Search over biaxial strain in the (001) plane for a target volume per atom in Cu2ZnSnSe4 (I-42m)

At which biaxial strain in the (001) plane does the volume per atom of Cu2ZnSnSe4 (I-42m) come to 23.8 Å³, within 0.1 Å³? The question was answered with PBE calculations carried out in VASP. Runs are available at -1.2, 0, +1.2 and +2.4 % and at no other settings, which means the setting in question can only be one of these.

At 0 %, the first value obtained is 24.0 Å³. It is known that stretching a crystal usually gives it more volume. With the current value too high, this pointed the search toward -1.2 %, and the run there gave 23.7 Å³. This satisfies the tolerance, and the search is complete.